For Ir (fcc), the pressure is sought at which the density comes to 22.74 g/cm³, with a tolerance of 0.06 g/cm³. The runs are r2SCAN calculations performed in GPAW 26.7.0. Runs can be performed at 0, 5, 10 and 20 GPa and at no other settings.

At 0 GPa, the first calculation yields 22.43 g/cm³. The current value is too low. It is known that pressure raises the density. The search therefore moves to 10 GPa, which yields 23.02 g/cm³. From a linear estimate based on the last two runs, the target lies at about 5.3 GPa. The next run is therefore made at 5 GPa, the nearest available setting, and gives 22.73 g/cm³. This value meets the target of 22.74 g/cm³ within the tolerance, and no further run is needed.